**Finding a target minimum direct gap among crystals of space group C2/m**

Which of 11 crystals of space group C2/m has a minimum direct gap of 1.07 eV, within 0.09 eV? This is answered by calculating the minimum direct gap of one candidate at a time, with AM05 in VASP 6.6.1. The geometries were not relaxed with the method used for the values here, but with PBEsol. For every candidate, the mean atomic mass is already known. It is given in the following table.

```
candidate,mean atomic mass (u)
ZrTiO4,33.85
TiO2,26.62
HgN2,76.20
Cs2CuAuO2,93.06
Sc3Al2N5,25.89
GeSe4C,66.75
SrTaNO2,62.91
ZnSiO3,28.29
Si5Ge,35.51
AlInCu2O4,41.61
Ba2CaB2O6,39.30
```

Within crystals of space group C2/m, previous results show an opposite trend between the two properties: as the mean atomic mass increases, the minimum direct gap mostly decreases. The next candidate is chosen with this in mind. For the first candidate, Sc3Al2N5, the calculation gives 1.35 eV. The last result is too high, so a crystal with a higher mean atomic mass is next: ZrTiO4, whose mean atomic mass is 33.85 u. It gives 2.92 eV. Contrary to the rule of thumb, ZrTiO4 moved the result away from the target. The mean atomic mass alone does not decide the outcome, and the search goes on. To bring the result down, the search picks a crystal with a higher mean atomic mass: GeSe4C (66.75 u). It gives 0.67 eV. Drawing a straight line through the last two points gives a mean atomic mass of roughly 60.90 u for the target, and the nearest remaining candidate, SrTaNO2 (62.91 u), yields 1.13 eV. This crystal meets the target of 1.07 eV, which ends the search.